Target: an electron affinity of 3.95 eV for MoS2 (P6_3/mmc), within 0.02 eV. Setting: number of layers. Method: HSE06@PBE in GPAW. The geometries come from an earlier relaxation with PBE+D3(BJ). Runs can be done only at 1, 2, 3 and 5 layers, and at no other settings.

First up is 1 layer, giving 3.67 eV.

Run one used an extreme setting, and its value was too low. That leaves settings on one side only, and 3 layers comes next, giving 3.94 eV. This is close enough to 3.95 eV, and the search ends.